### Finding the pressure at which Si3Ge4Sn2C (R3m) reaches a target lattice parameter a

We determine at what pressure the lattice parameter a of Si3Ge4Sn2C (R3m) comes to 3.82 Å within a tolerance of 0.01 Å. The calculations are carried out with PBEsol in Quantum ESPRESSO 7.5. The setup permits computations at 0, 2, 4 and 6 GPa, and no further settings are included in the series.

A first calculation at 4 GPa gives a value of 3.84 Å. As the current result is too high and pressure usually shortens the lattice parameters, the search continues on the side this indicates, with 6 GPa. That run gives 3.81 Å. The target of 3.82 Å is thus met within the tolerance, which concludes the search.